The question here is which of 14 crystals that contain arsenic has a density of 3.357 g/cm³, within 0.200 g/cm³. We calculate the density one candidate at a time with PET-OMAD-S in UPET. Here is the mean atomic mass of each candidate, known before the search starts.

| candidate | structure | mean atomic mass (u) |
|---|---|---|
| Al3Ga2In3As8 | Pm | 72.8 |
| Li2PbAsN | P4/mmm | 62.0 |
| CaVAsO6 | Cm | 29.1 |
| Ba2AsCl | R-3m | 96.3 |
| BiAs | R3m | 142.0 |
| BaSrPd4As4 | C2/m | 95.0 |
| LaRu2As2 | I4/mmm | 98.2 |
| K2Be2AsP | P-6m2 | 33.7 |
| Cu6AsP3 | R-3m | 54.9 |
| Ga2In4As3P3 | P3m1 | 76.4 |
| Al7SbAs6 | R3m | 54.3 |
| In2SbAs3 | P-6m2 | 96.0 |
| Al3GaSb2AsP | Pm | 62.5 |
| InAsN2 | P-4m2 | 54.4 |

Earlier results give a useful rule for crystals that contain arsenic: where the mean atomic mass is higher, the density is mostly higher as well. We let this guide the choice. We begin with BiAs. The calculation gives 8.602 g/cm³. The result exceeds the target, so a lower mean atomic mass is needed. Li2PbAsN has 62.0 u and gives 6.440 g/cm³. Too high. CaVAsO6, whose mean atomic mass is 29.1 u, is lower in mean atomic mass and gives 3.318 g/cm³. This result is close enough to 3.357 g/cm³, which makes it the crystal we were after.